For 13 crystals of four elements, the task is to find one whose shear modulus equals 23 GPa within 3 GPa, by calculating the shear modulus of single candidates in SevenNet 0.13.0 with SevenNet-l3i5+D3(BJ). For each candidate, the formation energy has been obtained in earlier calculations. These values are listed here.

```json
[
  {"candidate": "SrCaHf2O6", "structure": "Imm2", "formation energy (eV/atom)": -3.479},
  {"candidate": "LaScTa2O8", "structure": "P2", "formation energy (eV/atom)": -3.222},
  {"candidate": "RbY2AgF8", "structure": "P2/m", "formation energy (eV/atom)": -3.431},
  {"candidate": "LiBiSCl2", "structure": "Cmcm", "formation energy (eV/atom)": -1.227},
  {"candidate": "WMoTeSe3", "structure": "C2/m", "formation energy (eV/atom)": -0.515},
  {"candidate": "Ba2ZrSnO6", "structure": "P4/mmm", "formation energy (eV/atom)": -2.831},
  {"candidate": "MgSn2PbO4", "structure": "I4mm", "formation energy (eV/atom)": -1.526},
  {"candidate": "Al4TeSeS2", "structure": "P3m1", "formation energy (eV/atom)": -0.650},
  {"candidate": "Al3In3Se4S2", "structure": "Cm", "formation energy (eV/atom)": -0.599},
  {"candidate": "Mg3Cd3Se2S4", "structure": "Cm", "formation energy (eV/atom)": -1.010},
  {"candidate": "Cs2HfI3Cl3", "structure": "R3m", "formation energy (eV/atom)": -1.866},
  {"candidate": "Ba2SnPbO6", "structure": "Fm-3m", "formation energy (eV/atom)": -2.043},
  {"candidate": "Ba2TaAlO6", "structure": "P4/mmm", "formation energy (eV/atom)": -3.036}
]
```

Earlier results for crystals of four elements show that those with a higher formation energy mostly have a lower shear modulus. This is used to guide the choice of candidates.

LaScTa2O8 was calculated first and yielded 51 GPa.

Since the value was above the target, Ba2SnPbO6 was tried next, with a higher formation energy of -2.043 eV/atom. The result was 76 GPa.

Contrary to expectation, Ba2SnPbO6 gave a result further from the target, so the formation energy cannot serve as the sole guide. Further candidates are considered. To bring the value down, the search moved to a higher formation energy: WMoTeSe3, with -0.515 eV/atom, gave 21 GPa.

This is within the tolerance of the target, so this crystal is the one sought, and the search was ended after three runs.